At what thickness of a film with (001) faces would the surface energy of HfO2 (P2_1/c) reach 1.59 J/m², within 0.01 J/m²? Calculations with PBE in CP2K 2026.2 were used to find out. Only a fixed set of settings was available for the simulations: 5.3, 7.9, 10.6 and 13.2 Å.

The search began at 7.9 Å, which gave 1.42 J/m². That was too low, and a single run could not show which way to go, so a second run followed at 10.6 Å. It gave 1.51 J/m².

The change was in the right direction but too small, so 13.2 Å was tried next and gave 1.59 J/m². That was close enough to 1.59 J/m², and the search ended after three runs.